Searching among crystals of space group P3m1 for a given minimum direct gap

Among 9 crystals of space group P3m1, we seek one whose minimum direct gap is 0.76 eV, to within 0.04 eV. Each candidate is calculated in turn with r2SCAN+D3(BJ), using VASP. All structures entered the calculations in the form obtained from an earlier relaxation with r2SCAN. Each candidate's mean atomic mass is known already, and the table below lists it.

| candidate | mean atomic mass (u) |
|---|---|
| AlGa2InAs4 | 72.6 |
| AlGa2InSb4 | 96.0 |
| AlGa2InP4 | 50.6 |
| Al2SbP | 51.7 |
| ZnCdHgTe3 | 126.9 |
| Al4SbAs2P | 51.3 |
| LuCdCuAs2 | 100.2 |
| Ga2InAs2P | 72.5 |
| Mg6TeSe3S2 | 47.9 |

The choice is guided by a tendency seen in earlier results for crystals of space group P3m1: a higher mean atomic mass mostly goes with a smaller minimum direct gap. The first calculation, for ZnCdHgTe3, yields a minimum direct gap of 0.53 eV. Since the value is too low, the next candidate should have a lower mean atomic mass. We choose AlGa2InSb4 (96.0 u), which gives 0.25 eV. Contrary to the guide, the value for AlGa2InSb4 departs from the target. The mean atomic mass does not account for everything, and the search is continued. As the result is too low, we proceed to Ga2InAs2P, whose mean atomic mass of 72.5 u is lower. The calculation gives 0.47 eV. The value lies below the target, which points to a crystal with a lower mean atomic mass. For Al2SbP, with 51.7 u, the result is 0.73 eV. The result matches the target of 0.76 eV within the tolerance, so this is the crystal we were looking for.